Among 10 crystals of space group P-4m2, the task is to find one with a bulk modulus of 184.37 GPa, within 8.00 GPa. Candidates were run with rev-vdW-DF2 in CP2K, one by one. Earlier calculations give the following values of mean nearest-neighbour distance for the candidates.

\begin{tabular}{lr}
\hline
candidate & mean nearest-neighbour distance (Å) \\
\hline
GaInN2 & 2.0415 \\
Si2GeC & 2.0876 \\
Cd2SeS & 2.6008 \\
SnC3 & 1.8181 \\
Zn2SeS & 2.3921 \\
GeC3 & 1.7322 \\
GaAlN2 & 1.9209 \\
SiC3 & 1.6969 \\
Si2GeSn & 2.5049 \\
Hg2SeS & 2.6302 \\
\hline
\end{tabular}

Among crystals of space group P-4m2, a larger mean nearest-neighbour distance has mostly gone with a lower bulk modulus in earlier results, and the search uses this. First in line is Cd2SeS. Its bulk modulus is 51.43 GPa. That is too low, so a crystal with a smaller mean nearest-neighbour distance comes next: GaInN2, with a mean nearest-neighbour distance of 2.0415 Å. It gives 144.34 GPa. A straight-line estimate through the last two results lands at a mean nearest-neighbour distance of about 1.8005 Å. Since SnC3, at 1.8181 Å, is closest among the rest, it was run next and gave 192.46 GPa. A straight line through the last two results puts the target at a mean nearest-neighbour distance of about 1.8557 Å. Of the crystals left, GaAlN2 comes nearest (1.9209 Å), and it gives 182.36 GPa. At 182.36 GPa, the GaAlN2 result meets the target, and four runs were needed in all.